This search asks which biaxial strain in the (10-10) plane gives Ba2PCl (R-3m) a minimum direct gap of 1.064 eV, with a tolerance of 0.004 eV. The answer comes from a series of calculations with PBEsol in VASP. Only -1.5, 0, +1.5 and +3 % are available as settings for the runs, and any answer must be chosen from among them.

Our first calculation, at 0 %, yields 1.038 eV. That lies below the target, and one run alone cannot tell us the direction. A second run at −1.5 % gives 0.921 eV. That change moved the value away from the target. We therefore turn around and try +1.5 %, which gives 1.055 eV. That step helped, though not enough. Going further, to +3 %, we get 1.066 eV. This is close enough to 1.064 eV to count as a match, so no further runs are needed. In total we made four runs. Between the runs, the value would pass through exactly 1.064 eV at about +2.73 %, according to interpolation.

For reference, here are all of these runs again, in the order they were made.

```
strain (%),minimum direct gap (eV)
0,1.038
-1.5,0.921
1.5,1.055
3,1.066
```